The goal is the strain along [0001] under uniaxial stress that brings the minimum direct gap of Mg2ZnO3 (P-3m1) to 5.16 eV, with a tolerance of 0.01 eV. The runs use HSE06 in the unnamed plane-wave code. A relaxation with PBEsol precedes these calculations and supplies the crystal structures. For this question, the workflow performs runs at -1.5, -1, -0.5 and 0 % and at no intermediate setting.

Starting at 0 %, the calculation gives 5.06 eV. The first run uses a setting at the end of the available range and gives a value that is too low. Only settings on one side remain, so the next run uses -1 %, which gives 5.13 eV. A straight line through the two latest results meets the target near -1.43 %, so the next run uses -1.5 % and returns 5.17 eV. This value falls within the tolerance, and the search concludes.

The table below gives each run in turn, in the order in which it was made.

```
strain (%),minimum direct gap (eV)
0,5.06
-1,5.13
-1.5,5.17
```